# Screening crystals with the zinc-blende structure for a desired band gap

This section searches 11 crystals with the zinc-blende structure for one whose band gap equals 1.030 eV, allowing a deviation of 0.100 eV. Each candidate is calculated separately in VASP with PW91. The mean atomic mass of each candidate is already known and is listed in the following table.

```
candidate,mean atomic mass (u)
WP,107
BN,12
SiC,20
NbN,53
VN,32
TiGe,60
ZnSe,72
ZnTe,96
AlP,29
AlN,20
SnC,65
```

For crystals with the zinc-blende structure, previous results suggest that the mean atomic mass and the band gap tend to move in opposite directions: those with a higher mean atomic mass mostly have a smaller band gap. This serves as a guide in the present search.

1. Starting with WP, the calculated band gap is 0.000 eV.
2. The result is below the target, which points to a crystal with a lower mean atomic mass. For ZnTe, with a mean atomic mass of 96 u, the value obtained is 1.070 eV.

This crystal is therefore the one that was sought, and the search ends after two runs.